Here the question is at what biaxial strain in the (001) plane the in-plane stress of Ti2BrN2Cl (Pmm2) comes to −1.53 GPa within 0.30 GPa, and it is answered by MACE-MPA-0+D3(BJ) calculations run in MACE 0.3.16. Runs are restricted to -1.5, -0.75, +0.75 and +1.5 %.

A value of 1.54 GPa is obtained in the first run, at +0.75 %.
The value obtained so far is too high. Since more stretching needs more tensile stress, the next run uses −0.75 %, which gives −1.55 GPa.
Since this is within the tolerance, no further runs are needed, and the search is complete after two runs.